This section concerns the biaxial strain in the (0001) plane needed for the density of SiGe2Sn (R-3m) to reach 4.584 g/cm³, within a tolerance of 0.007 g/cm³. I ran PBE calculations in Quantum ESPRESSO at successive settings. Calculations can be carried out only at the following settings: 0, +0.75, +1.5 and +2.25 %.

The first run, at 0 %, gave 4.688 g/cm³.

It is known that stretching a crystal usually lowers its density. As my value so far was too high, I moved to +1.5 %, where the calculation gave 4.588 g/cm³. This meets the target: at +1.5 % the value is 4.588 g/cm³, reached after two runs.